# Thickness of a hydrogen-capped film with (110) faces as a control on the electron affinity of SiSn (zinc blende)

Calculations with LAK in VASP 6.6.1 are used to determine the thickness of a hydrogen-capped film with (110) faces at which SiSn (zinc blende) has an electron affinity of 2.94 eV, to within 0.01 eV. All calculations start from crystal structures that were first relaxed with PBEsol. It should be kept in mind that the calculations were restricted to 6.4, 8.5, 10.6 and 12.7 Å.

Starting at 8.5 Å, the result is 3.06 eV. As the result is too high and the direction of change is not yet known, a second calculation at 12.7 Å follows, giving 3.18 eV. The direction of that step was wrong. Trying 6.4 Å on the other side instead, the result is 2.94 eV. This meets the target of 2.94 eV within the tolerance, which concludes the search after three runs.

The table below lists every run described above, in the order in which it was carried out.

| thickness (Å) | electron affinity (eV) |
|---|---|
| 8.5 | 3.06 |
| 12.7 | 3.18 |
| 6.4 | 2.94 |